Which pressure gives Zr2Pb3O7 (I4/mmm) a density of 8.66 g/cm³, within 0.03 g/cm³? Each run is a PBEsol calculation in Quantum ESPRESSO 7.5. Runs are limited to 0, 3, 6 and 12 GPa.

Run 1 at 12 GPa yields 9.12 g/cm³. So far the result is too high. Because pressure raises the density, the search moves to 3 GPa. The result there is 8.66 g/cm³. That lies close enough to the target of 8.66 g/cm³, and the search stops here after two runs.